The task is to bring the Fermi velocity of InAg3 (Cu3Au type) to 12.471 ×10⁵ m/s, within 0.008 ×10⁵ m/s, by changing the biaxial strain in the (001) plane. Each run is an r2SCAN calculation in the unnamed code. The choice is limited to -1.5, -1, -0.5 and 0 %. A run at a setting in between is not possible.

Our first calculation is at 0 %. It yields 12.672 ×10⁵ m/s. The first run already sat at an end of the range and came out too high. So the search can only move in one direction. We try -0.5 % next. It gives 12.562 ×10⁵ m/s.

We draw a straight line through the last two results. It meets the target near -0.91 %. We run at -1 %, the closest setting, and get 12.494 ×10⁵ m/s. Still not there. We continue in the same direction to -1.5 %, which gives 12.474 ×10⁵ m/s. It is within the tolerance. So four runs were enough to reach the target.

The following table collects the runs described above. The first run made is at the top.

```
strain (%)  mean Fermi velocity (×10⁵ m/s)
0                                   12.672
-0.5                                12.562
-1                                  12.494
-1.5                                12.474
```